One of 12 crystals that contain aluminium is to be identified whose Young's modulus comes to 159 GPa, within 7 GPa. The candidates are calculated in turn with PET-OMat-S in UPET 0.3.1.

Earlier calculations provide the formation energy for all candidates. These values are collected below.

```
candidate           formation energy (eV/atom)
YZr2Al3Ni3 (Imm2)                        -0.62
AlGa2Bi3 (P6_3mc)                         0.07
Al6Ni4CuPt (Pm)                          -0.64
Al2GaIn3Sb6 (P3m1)                       -0.11
AlFeNi2 (P4/mmm)                         -0.31
Nb3Al (Pm-3n)                            -0.18
Al2NiPt5 (I4/mmm)                        -0.67
Al6CuPt3Ir2 (Cmmm)                       -0.82
Y3Sc4AlN8 (Pm)                           -1.71
Y2AlSi2Sn (C2/m)                         -0.53
Al5Ga2InAs2P6 (P1)                       -0.48
AlGa2In3P6 (P3m1)                        -0.33
```

Within crystals that contain aluminium, those with a higher formation energy have in earlier results mostly shown a lower Young's modulus. The next candidate is chosen with this in mind.

1. The first candidate is AlGa2In3P6, whose Young's modulus comes out as 94 GPa.
2. The value lies below the target. Choosing a lower formation energy, the next candidate is Al2NiPt5 at -0.67 eV/atom, giving 218 GPa.
3. A straight line through the two latest results reaches the target at a formation energy near -0.51 eV/atom. With -0.53 eV/atom, Y2AlSi2Sn is the nearest remaining candidate and gives 106 GPa.
4. A linear estimate from the last two results puts the target near a formation energy of -0.60 eV/atom. The closest remaining candidate is YZr2Al3Ni3, with -0.62 eV/atom, which yields 126 GPa.
5. This is too low, so a crystal with a lower formation energy is taken next: Al6Ni4CuPt, with a formation energy of -0.64 eV/atom. It gives 159 GPa.

Since this crystal matches the target of 159 GPa, the search concludes with it.